Target change in volume per atom within a set of calcium-doped crystals that contain oxygen

Goal: find which of 11 calcium-doped crystals that contain oxygen has a change in volume per atom of 2.2 %, within 0.1 %. Candidates are calculated one at a time with PBEsol in the unnamed code.

The table lists the distance to the site's neighbours of each candidate as obtained in earlier calculations.

| candidate | crystal structure | defect | mean distance to neighbours (Å) |
|---|---|---|---|
| ScNbO4 | P2/c | Ca-doped, cell of 24 atoms | 2.2833 |
| SrRuO3 | Imma | Ca-doped, cell of 30 atoms | 2.3854 |
| MgO2 | Pa-3 | Ca-doped, cell of 48 atoms | 2.2744 |
| Ba2NbFeO6 | P4/mmm | Ca-doped, cell of 30 atoms | 2.8091 |
| YTaO4 | P2/c | Ca-doped, cell of 24 atoms | 2.4150 |
| YNbO4 | P2/c | Ca-doped, cell of 24 atoms | 2.4092 |
| SrTiO3 | I4/mcm | Ca-doped, cell of 40 atoms | 2.7236 |
| BaSrTi2O6 | Cm | Ca-doped, cell of 40 atoms | 2.7849 |
| BaY2O4 | spinel | Ca-doped, cell of 56 atoms | 2.3050 |
| Sr3V2O8 | R-3m | Ca-doped, cell of 52 atoms | 2.4656 |
| LiLa2FeO6 | R-3 | Ca-doped, cell of 40 atoms | 2.6033 |

Earlier results show that for calcium-doped crystals that contain oxygen the distance to the site's neighbours and the change in volume per atom mostly move in opposite directions: a larger distance to the site's neighbours, a smaller change in volume per atom. The choice follows this rule. Starting with Ca-doped SrRuO3, we obtain a change in volume per atom of -0.9 %. Below target. The next candidate, Ca-doped MgO2, has a smaller distance to the site's neighbours of 2.2744 Å and gives 2.1 %. That matches the target of 2.2 %, so this crystal is the one sought. The search ends after two runs.